We seek the strain along [100] under uniaxial stress for which the calculated minimum direct gap of W4Te7Se (Pm) equals 0.95 eV within 0.01 eV. All runs use TASK in GPAW 26.7.0. Structural relaxation preceded the calculations and was done with r2SCAN+rVV10. Runs can be carried out at 0, +0.8, +1.6 and +2.4 %, and at no other setting.

At 0 %, the starting point, the result is 1.03 eV. An extreme setting was used first, and the value it produced is above the target. Because no setting lies further out, the search proceeds inward to +1.6 %, which gives 0.95 eV. This meets the target of 0.95 eV within the tolerance. The search is complete.